### Biaxial strain in the (111) plane as a handle on the strain normal to the plane of CuBC4N4 (P-43m)

The task is to find the biaxial strain in the (111) plane that brings the strain normal to the plane of CuBC4N4 (P-43m) to 1.809 %, within 0.300 %, using PBEsol in the unnamed code. Before guessing, remember that the setting can only be -2.4, -1.2, +1.2 and +2.4 %, because those are the runs we are able to do.

First we try -2.4 %, which gives 3.417 %. Here is the reasoning. The value is too high, and a crystal that is stretched in a plane usually gets thinner across it. Following that, we pick +1.2 % and get -1.764 %.

A straight line through the last two runs hits the target at about -1.3 %. The nearest available setting is -1.2 %, and there we get 1.744 %. So we are within the tolerance of the target and can stop here.